Finding the right biaxial strain in the (001) plane for a chosen phonon-limited electron mobility at 300 K normal to the strained plane in AlAs (zinc blende)

For AlAs (zinc blende), the aim is a phonon-limited electron mobility at 300 K normal to the strained plane of 686 cm²/(V s), within 5 cm²/(V s). The question is what biaxial strain in the (001) plane gets there, and PBEsol calculations in Quantum ESPRESSO answer it. For the mobility, the bands were fitted to HSE06 in VASP, and the electron–phonon couplings come from a GGA in Quantum ESPRESSO. The search is confined to -2.25, -1.5, -0.75 and 0 %, as these are the only settings at which runs can be made.

A first calculation is made at -0.75 %. It returns 648 cm²/(V s). That is too low, and one run does not show which way to go, so a second run is made at 0 %. It gives 464 cm²/(V s). Wrong direction, then. Trying -1.5 %, on the other side, gives 671 cm²/(V s). The direction was right but the distance was not, so -2.25 % comes next, with a result of 684 cm²/(V s). This lands close enough to the target of 686 cm²/(V s), and the search stops there.